For VPt (Pmma), the question is which strain along [010] under uniaxial stress gives a Fermi velocity of 3.16 ×10⁵ m/s, within 0.01 ×10⁵ m/s. Calculations with MGGAC, run in VASP, are used to answer it. All structures were first relaxed with r2SCAN. Only then were the listed properties calculated, with a different method. Calculations are available only at the following settings: -1.6, -0.8, 0, +0.8 and +1.6 %.

Run one is made at 0 %. It gives 3.23 ×10⁵ m/s.
This is too high, and with only one run it is not yet clear which way to go. A second run is therefore made at −0.8 %, giving 3.27 ×10⁵ m/s.
A straight line through the last two runs reaches the target at about +1.40 %. The nearest available setting is +1.6 %, which gives 3.16 ×10⁵ m/s.
Since this lies within the tolerance, the search is finished.